Searching crystals of space group P2/m that contain sulfur for a given mean nearest-neighbour distance

I have 12 crystals of space group P2/m that contain sulfur to choose from and want one with a mean nearest-neighbour distance of 2.6080 Å, within 0.0100 Å. The mean nearest-neighbour distance is calculated with r2SCAN+D3(BJ) in VASP 6.6.1, candidate by candidate. For every candidate I already know the mean atomic mass, as the following table shows.

| candidate | mean atomic mass (u) |
|---|---|
| TiPtS4 | 62 |
| Zr2TeSeS2 | 76 |
| ZrPtS4 | 69 |
| HfPtS4 | 84 |
| SnSeS | 77 |
| Bi4Te4SeS | 146 |
| HfSnS4 | 71 |
| Hf2TeSeS2 | 105 |
| ZrSiS4 | 41 |
| TaReSn2S8 | 72 |
| ZrNbTe2S2 | 84 |
| TiSeS | 53 |

Earlier results on crystals of space group P2/m that contain sulfur link a higher mean atomic mass to a larger mean nearest-neighbour distance in most cases, and I rely on that when picking candidates.

First I calculate HfPtS4, which gives 2.4372 Å.

The result lies below the target. Next I take Hf2TeSeS2, with a higher mean atomic mass of 105 u, and obtain 2.6113 Å.

The result for Hf2TeSeS2, 2.6113 Å, lies within the tolerance, so I stop here.